We want to find the biaxial strain in the (11-20) plane at which AlGaO3 (R3c) has an in-plane stress of -8.647 GPa, to within 0.800 GPa, using PBE+D3 in SIESTA. Runs are only possible at the following settings: -2, -1, +1 and +2 %.

Starting from +2 %, the result is 7.572 GPa. Our current value is too high. Physics points the way here: more stretching needs more tensile stress. Following that, we moved to -1 % and obtained -4.278 GPa. A linear estimate based on the last two runs suggests about -2.1 %, so the next run is at -2 %, which comes out at -8.971 GPa. This lies within the tolerance of the target, so the search ends here, after three runs.